The biaxial strain in the (0001) plane at which Zr2AlC (P6_3/mmc) reaches a target density

The question is which biaxial strain in the (0001) plane gives Zr2AlC (P6_3/mmc) a density of 5.53 g/cm³, within 0.01 g/cm³. It is answered by calculations with r2SCAN, carried out in VASP. Calculations are available only at the following settings: -3, -2, -1 and 0 %.

The first setting tried is 0 %, and the value there is 5.28 g/cm³. It is known that stretching a crystal usually lowers its density. With the current value too low, the next run therefore uses −1 % and returns 5.36 g/cm³.

A straight line through the last two runs reaches the target at about −3.1 %. The nearest available setting is −3 %, which gives 5.52 g/cm³. The result agrees with the target of 5.53 g/cm³ within the tolerance, so the search stops here.

The table below lists every run described above, in the order in which it was carried out.

| strain (%) | density (g/cm³) |
|---|---|
| 0 | 5.28 |
| −1 | 5.36 |
| −3 | 5.52 |